Goal: a density of 2.615 g/cm³ for Al3B5N8 (Imm2), within 0.010 g/cm³, by adjusting the pressure. All runs use rev-vdW-DF2 in VASP. Calculations can be run at 0, 1.5, 3 and 4.5 GPa, but not at values in between or beyond these.

The run at 0 GPa comes first and gives 2.524 g/cm³. At this point the result was too low. It is known that pressure raises the density, so the next run used 3 GPa and gave 2.701 g/cm³.

Drawing a straight line through the last two points, I expect the target at about 1.5 GPa. The run at 1.5 GPa, the nearest setting, gives 2.622 g/cm³. This result is close enough to the target of 2.615 g/cm³, and I end the search after three runs.